At what share of P replaced by As is the band gap of InP (zinc blende) equal to 1.10 eV, within 0.05 eV? We settle this with HSE03 calculations in VASP 6.6.1. For the structures, we relied on a prior relaxation with PBE. Calculations can be done at 0, 25, 50, 75 and 100 % and at no other settings.

A first run at 25 % comes out at 0.79 eV. The value is too low, and one run alone does not show the direction, so we add a run at 50 %. Result: 0.49 eV. The value moved away from the target, so the next run is at 0 %, in the opposite direction, giving 1.07 eV. This lands close enough to 1.10 eV, and we stop.